This section follows a search among 12 crystals of three elements for an elastic constant C11 of 119.79 GPa, within 20.00 GPa, in which the candidates are calculated one at a time with PBEsol in VASP 6.6.1.

The table below gives the volume per atom of every candidate, taken from earlier calculations.

| candidate | structure | volume per atom (Å³) |
|---|---|---|
| TiTaC2 | P4/mmm | 10.48 |
| Hf2TeN2 | P-3m1 | 15.93 |
| HfSO | P2_13 | 14.87 |
| ZnMoN2 | P6_3/mmc | 9.68 |
| Cu2AgIr | P4/mmm | 13.27 |
| CsKBr2 | P-3m1 | 40.59 |
| AlInO3 | R-3 | 10.56 |
| LiCu2P2 | I4/mmm | 13.93 |
| Ga2InAs3 | P3m1 | 24.54 |
| WSiC2 | R3m | 11.54 |
| MgSiAs2 | I-42d | 23.38 |
| KPdF3 | cubic perovskite | 15.06 |

Earlier results for crystals of three elements show that those with a larger volume per atom mostly have a lower elastic constant C11. This guides the choice among the candidates.

1. Taking ZnMoN2 as the first candidate, we obtain an elastic constant C11 of 529.42 GPa.
2. As the last result is too high, we move to Ga2InAs3, whose volume per atom is larger at 24.54 Å³, and obtain 112.57 GPa.

That agrees with 119.79 GPa within the tolerance, so this crystal is the one we were looking for.